To find out at which biaxial strain in the (001) plane the volume per atom of Si6GeC5 (Cm) equals 11.83 Å³ within 0.02 Å³, a series of PBE runs was made in VASP. Runs exist for -0.5, 0, +0.5 and +1 % and for no other settings.

A first calculation at 0 % comes out at 11.93 Å³. So far the result is too high. We know that stretching a crystal usually gives it more volume, so the search moves to -0.5 %. That run gives 11.82 Å³. This lands within the tolerance around the target of 11.83 Å³, so no further runs are needed. By interpolation between runs, the setting for exactly 11.83 Å³ is about -0.455 %.